Searching crystals that contain titanium for a target formation energy

The aim is to find, among 11 crystals that contain titanium, one with a formation energy of -2.696 eV/atom, within 0.080 eV/atom. Candidates are calculated one by one with PBEsol in VASP.

The mean atomic mass is already known for every candidate:

| candidate | mean atomic mass (u) |
|---|---|
| TiPdPt2Si3Ge (Pm) | 87.67 |
| TiCu4Ag (F-43m) | 68.32 |
| Cs2TiPCl (P-6m2) | 76.02 |
| Ti2TaNb2N5 (C2/m) | 53.25 |
| HfTiN2 (R-3m) | 63.59 |
| TiNbV2O8 (Immm) | 30.89 |
| HfTi3Se8 (P-43m) | 79.49 |
| Ti2N (P-31m) | 36.58 |
| TiTaNb2N4 (R-3m) | 58.83 |
| TiNbW2O8 (Pmmm) | 53.04 |
| HfTiZnPd (P4/mmm) | 99.54 |

Among crystals that contain titanium, earlier results link a higher mean atomic mass to a higher formation energy in most cases. The search uses this.

The search starts with HfTiZnPd, which gives -0.385 eV/atom.

This is too high, so the next candidate has a lower mean atomic mass: Ti2N, at 36.58 u. It gives -1.424 eV/atom.

A lower mean atomic mass should lower the result, so TiNbV2O8 (30.89 u) follows and gives -2.694 eV/atom.

This crystal is the one sought, and the search ends.